Goal: find the pressure at which the density of AlNi (CsCl type) reaches 6.38 g/cm³, within 0.01 g/cm³. We run EAM calculations in LAMMPS. We can run the calculations only at 0, 1.5, 3 and 6 GPa.

The run at 0 GPa gives 6.26 g/cm³. So far the value is too low, and pressure raises the density. This points to 1.5 GPa as the next setting. It gives 6.32 g/cm³. The linear estimate from the last two runs points to 3.0 GPa. We run at 3 GPa, the closest setting we have, and get 6.38 g/cm³. The result falls within the tolerance, and the search ends.